### Finding a target density among crystals that contain nitrogen

This memo tracks a search through 11 crystals that contain nitrogen for a density of 6.685 g/cm³, within 0.300 g/cm³. Each candidate is run separately with PET-OMat-S in UPET. We already have the mean atomic mass for all candidates, as shown in the table.

| candidate | structure | mean atomic mass (u) |
|---|---|---|
| Hf4SiN3 | P6_3/mmc | 98 |
| SrMnNO2 | P4/mmm | 38 |
| HfWN2 | P-3m1 | 98 |
| ZrCrN2 | P4/mmm | 43 |
| Sc2AlIn3N6 | P2/m | 45 |
| YBe2BrN2 | P-6m2 | 36 |
| B6Sb5N | P3m1 | 57 |
| HfNb2N3 | P4/mmm | 68 |
| Sc4GaN5 | R3m | 32 |
| Sc5RuN6 | P-3m1 | 34 |
| TiRu2MoN4 | P3m1 | 50 |

Within crystals that contain nitrogen, the density is mostly higher when the mean atomic mass is higher, based on earlier results. We lean on that here. Starting with YBe2BrN2, we get a density of 4.763 g/cm³. Below target, so on to TiRu2MoN4, where the mean atomic mass is higher (50 u). It gives 8.143 g/cm³. That is too high, so we move to a crystal with a lower mean atomic mass: SrMnNO2, at 38 u. It gives 5.150 g/cm³. The result is below target, so a higher mean atomic mass is called for. Sc2AlIn3N6 has 45 u and comes out at 6.393 g/cm³. That matches the target of 6.685 g/cm³, and the search ends with this crystal.